Finding a target band gap among crystals that contain oxygen

Among 13 crystals that contain oxygen, which one has a band gap of 1.70 eV (within 0.20 eV)? We compute candidates singly with PBE in GPAW with local orbitals. We take the crystal structures from an earlier relaxation with r2SCAN.

We start from the known mean atomic mass of all candidates:

```
candidate                  mean atomic mass (u)
MgCdO2 (P4/mmm)                           42.18
SiGe3O8 (C2)                              31.16
CdO (rock salt)                           64.20
HfTiPb2O6 (Fm-3m)                         73.68
MgHf2ZnO6 (R3)                            54.27
ZrCdO3 (cubic perovskite)                 50.33
Mg3CdO4 (Pm-3m)                           31.17
TiSi2O6 (C222)                            22.23
ZrTiO4 (Pmmm)                             33.85
MgO (rock salt)                           20.15
Si2GeO6 (C222)                            24.98
KNbO3 (R3m)                               36.00
HfCdO3 (cubic perovskite)                 67.78
```

To choose candidates, we use a trend from earlier results: among crystals that contain oxygen, a higher mean atomic mass mostly comes with a smaller band gap. The search begins with ZrCdO3 and obtains 0.00 eV. Since the value is too low, we choose ZrTiO4, with a lower mean atomic mass of 33.85 u, and obtain 1.83 eV. This meets the target 1.70 eV, so this crystal is the one we look for. The search ends after two runs.